### Using the strain along [001] under uniaxial stress to bring the uniaxial stress of FeCoNi2 (Pmm2) to a wanted value

Suppose we need FeCoNi2 (Pmm2) with a uniaxial stress of -2.49 GPa, within 0.20 GPa. Which strain along [001] under uniaxial stress achieves this? Calculations with PBE in Quantum ESPRESSO 7.5 will tell. Calculations are available only at the following settings: -1, -0.5, +0.5 and +1 %.

We begin at -0.5 % and obtain -1.16 GPa.

Physics tells us that more stretching needs more tensile stress. With the current value too high, the search moves to -1 %, which gives -2.37 GPa. That value lies close enough to the target of -2.49 GPa, and the search stops after two runs.